**Screening films that contain silver for a target work function**

The aim is to find which of 14 films that contain silver has a work function of 4.88 eV, within 0.03 eV. The work function is calculated for one candidate at a time with PBEsol in VASP 6.6.1.

The mean nearest-neighbour distance of each candidate is known from earlier calculations and is listed below.

```
candidate	crystal structure	film	mean nearest-neighbour distance (Å)
Al2CoAg(110)	P4/mmm	4.0 Å	2.5057
MgAg(110)	CsCl type	13.9 Å	2.8172
Ag3Sb(100)	Pmmn	12.0 Å	2.9071
TiAg(110)	P4/nmm	6.1 Å	2.7674
Zr4CuAgPt2(110)	–	9 Å, Ag at the surface	2.7685
InAg2Au(11-20)	P3m1	4.5 Å	2.7502
NiCu2Ag(110)	P4mm	3.8 Å	2.4132
In4NiAg(100)	I422	13.3 Å	2.6833
In3Ag(111)	–	9 Å, Ag at the surface	2.9226
AlAgAu(11-20)	R3m	4.4 Å	2.5500
AgAuPt2(010)	C2/m	8.4 Å	2.6932
AgRu3(110)	P4/mmm	7.6 Å	2.5778
InAg2(0001)	–	8 Å, Ag at the surface	2.8378
CuAg2Sb(010)	Pmn2_1	10.3 Å	2.7375
```

The candidates are films that contain silver. For such films that contain silver, earlier results link a larger mean nearest-neighbour distance with a smaller work function in most cases. The choice relies on this link.

The search starts with InAg2(0001), which gives 4.27 eV. The result is too low, so the next candidate has a smaller mean nearest-neighbour distance: AgRu3(110), at 2.5778 Å. It gives 4.83 eV. Joining the two most recent results by a straight line indicates a mean nearest-neighbour distance of about 2.5546 Å. Among those left, AlAgAu(11-20) (2.5500 Å) lies nearest and gives 4.68 eV. Against the trend, AlAgAu(11-20) moves the result away from the target. The search continues, with mean nearest-neighbour distance treated as a guide rather than a rule. Since the value is below the target, a crystal with a smaller mean nearest-neighbour distance is chosen next. This is Al2CoAg(110) (2.5057 Å), which gives 4.58 eV. For Al2CoAg(110), the result departs from the rule of thumb and moves away from the target. Factors besides mean nearest-neighbour distance play a role here. The search proceeds. To bring the value up, NiCu2Ag(110) is calculated next, with a smaller mean nearest-neighbour distance of 2.4132 Å. It yields 4.88 eV. This is within the tolerance. The search ends after five runs with this crystal.